## Ionisation energy of CdCl2 (single layer) as a function of biaxial strain in its plane

This part of the data set records a search for the biaxial strain in its plane that brings the ionisation energy of CdCl2 (single layer) to 8.324 eV, to within 0.005 eV, using calculations with r2SCAN in GPAW. The settings available for runs are -1, 0, +1 and +2 %, and each run uses exactly one of them.

The first run, at 0 %, gives 8.365 eV. The value is above the target. Since one run alone does not tell in which direction to go, a second one follows at +1 %, giving 8.402 eV. A straight line through the last two runs reaches the target at about -1.1 %. The nearest available setting is -1 %, and the run there gives 8.326 eV. As this lies within the tolerance of the target, the search ended at this point.